It is to be determined at which biaxial strain in the (0001) plane a density of 5.215 g/cm³ ± 0.006 g/cm³ is obtained for SiGe6Sn3 (R3m). GFN1-xTB calculations are run in tblite for this. Only the settings -1, -0.5, 0, +0.5 and +1 % can be used for the runs.

The first run is made at 0 %, and 5.151 g/cm³ is obtained.

Because stretching a crystal usually lowers its density, a value that is too low indicates on which side the next setting should lie. The setting -1 % was taken and yielded 5.213 g/cm³. Since the tolerance is satisfied, the search stops at this point, after two runs.